Among 16 crystals that contain tin, I looked for one with a formation energy of -2.07 eV/atom (within 0.10 eV/atom), calculating the candidates one after another with PBE in CP2K 2026.2. For each candidate, the volume per atom is known from previous calculations and is shown below.

| candidate | volume per atom (Å³) |
|---|---|
| GeSnSe4 (Cmmm) | 27.0 |
| Ca3SnO (Pm-3m) | 23.0 |
| HfSnO4 (P2_1/c) | 12.7 |
| ZnSnBi2 (R3m) | 36.3 |
| Sc3SnB (Pm-3m) | 20.2 |
| GeSnO4 (P2/c) | 11.0 |
| SnO (rock salt) | 17.1 |
| SnO2 (P4_2/mnm) | 12.8 |
| Au2SnBi (P-6m2) | 25.5 |
| Sr3Hf2SnO9 (Cmmm) | 14.1 |
| MgSn2Se2S (P-3m1) | 25.2 |
| BaSr2Sn3O9 (P-3m1) | 14.5 |
| SnPbTeSe (P4/mmm) | 32.1 |
| Si6GeSn2C3 (Cm) | 17.7 |
| SiSnPb (P3m1) | 32.6 |
| Hf3SnC4 (P-43m) | 16.2 |

In earlier results for crystals that contain tin, those with a larger volume per atom have mostly had a higher formation energy as well, and this guides the choice here.

Starting with Sr3Hf2SnO9, the calculation gives -2.98 eV/atom.

Being too low, this calls for a candidate with a volume per atom that is larger. Sc3SnB, at 20.2 Å³, gives -0.62 eV/atom.

From a straight line through the last two points, the target should lie at a volume per atom of around 16.5 Å³. Hf3SnC4, at 16.2 Å³, is the closest of those left and gives -0.04 eV/atom.

The result for Hf3SnC4 moved away from the target, against the rule of thumb, so the volume per atom is evidently not all that matters. The search continues regardless. Being too high, this calls for a candidate with a volume per atom that is smaller. BaSr2Sn3O9, at 14.5 Å³, gives -2.04 eV/atom.

This is the crystal we were looking for, so the search stops here.